Search over share of Ba replaced by Sr for a given Poisson's ratio of BaSi2 (P4_332)

The runs below seek the share of Ba replaced by Sr at which BaSi2 (P4_332) has a Poisson's ratio of 0.2521, within 0.0020. All of them were carried out with PBE in the unnamed code. Because runs are possible only at 0, 25, 50, 75 and 100 %, any setting outside this list lies beyond what the data set can address.

The initial run is made at 75 % and gives 0.2611. This is too high, and a single run does not show which way to move, so a second run is made at 100 %, which gives 0.2754. According to a linear estimate based on the last two runs, the target is reached at about 59 %. The nearest available setting is 50 %, where the result is 0.2513. As this lies within the tolerance of the target, the search ended at this point.